Screening of crystals of space group P1 for a target effective electron mass

Among 10 crystals of space group P1, which one reaches an effective electron mass of 1.21 mₑ within 0.05 mₑ? PBE calculations in GPAW 26.7.0 test one candidate at a time. Earlier calculations give the band gap of each candidate:

```
candidate        band gap (eV)
RbKIn2B2P4H2O18           4.08
Cs2Ga2TeS3                2.48
HfSi2PbN4O2               1.51
ZrHfSi2N4O2               2.94
ZnAg2SiSe4                0.49
Mg3ZnGe2Sn2N8             1.39
Cs4Ga3BSe12               1.61
ZrHf3O8                   4.07
Li4Ge2Se5S                1.64
Al5GaSb2As4               0.88
```

Earlier results for crystals of space group P1 show that those with a larger band gap mostly have a larger effective electron mass. This guides the choice among the candidates.

The calculation for Li4Ge2Se5S comes first and yields 0.42 mₑ. The value is too low. With a larger band gap of 2.94 eV, ZrHfSi2N4O2 is next and gives 1.23 mₑ. This crystal meets the target of 1.21 mₑ within the tolerance and is the one that was looked for.